Calculations with PBE in VASP 6.6.1 were used to find which of 11 crystals of space group I4/mmm that contain palladium has a Fermi velocity of 2.52 ×10⁵ m/s, within 0.10 ×10⁵ m/s. We calculated one candidate at a time.

Each candidate is listed below with its known mean atomic mass.

| candidate | mean atomic mass (u) |
|---|---|
| Co2PdPt | 104.8 |
| CoNi2Pd | 70.7 |
| Hf2Pd | 154.5 |
| TiPd2 | 86.9 |
| Ni2Pd | 74.6 |
| FePd3 | 93.8 |
| VPd3 | 92.6 |
| InPd3 | 108.5 |
| NbPd3 | 103.0 |
| HfPd2 | 130.4 |
| TaPd3 | 125.1 |

The search is guided by a trend seen in earlier results for crystals of space group I4/mmm that contain palladium. In these, a higher mean atomic mass is mostly accompanied by a higher Fermi velocity.

The first candidate was VPd3, with a Fermi velocity of 2.85 ×10⁵ m/s. The last result exceeded the target. We therefore moved to a lower mean atomic mass and calculated TiPd2 (86.9 u), obtaining 3.17 ×10⁵ m/s. Contrary to the rule of thumb, TiPd2 moved the result away from the target. Factors other than the mean atomic mass must also play a part. Since the value was above the target, we chose a crystal with a lower mean atomic mass. The choice was Ni2Pd, at 74.6 u, which gave 2.52 ×10⁵ m/s. It is therefore the crystal that was looked for. The search required three runs.